The aim was to identify, among 12 crystals that contain oxygen, a crystal whose effective electron mass is 0.247 mₑ to within 0.040 mₑ, with each candidate calculated in turn by PBEsol in ABINIT 10.8.3. For each candidate, the table below gives the minimum direct gap obtained in earlier calculations.

| candidate | minimum direct gap (eV) |
|---|---|
| BaTiO3 (P4mm) | 2.3 |
| KScTi2O6 (I-42m) | 2.1 |
| SiGeSn2O8 (Pm) | 1.5 |
| GeO2 (Ima2) | 3.8 |
| AlCuO2 (R-3m) | 2.5 |
| Cs2TaNbO6 (Fm-3m) | 1.5 |
| Ga3InO6 (Cm) | 1.9 |
| CaZrAl2O6 (P4/mmm) | 2.4 |
| TaPb2PO6 (Amm2) | 1.7 |
| NbInO4 (P-4m2) | 2.3 |
| ScBO3 (R-3c) | 4.3 |
| InGaZnO4 (R3m) | 1.1 |

Among crystals that contain oxygen, a larger minimum direct gap has mostly gone with a larger effective electron mass in earlier results, and the choice of candidates is guided by this.

For the first candidate, ScBO3, the calculation gives 1.420 mₑ.

Being too high, this led us to a candidate with a smaller minimum direct gap, namely SiGeSn2O8 (1.5 eV), for which the calculation gives 0.237 mₑ.

This matches the target of 0.247 mₑ within the tolerance, so this crystal is the one in question.